We want the strain along [001] under uniaxial stress at which Ti3CrCN3 (Cm) has a volume per atom of 9.35 Å³. A deviation of up to 0.01 Å³ is acceptable. The calculations use r2SCAN in the unnamed code. The allowed settings are -3, -2, -1 and 0 %, and no others.

We begin at 0 %. The result is 9.46 Å³.

We have a value that is too high. It is known that stretching a crystal usually gives it more volume. That points the search toward -1 %. With -1 % we obtain 9.41 Å³.

The linear estimate is -2.2 %. Of the available settings, -2 % is nearest. It yields 9.35 Å³.

The tolerance is met. The search took three runs.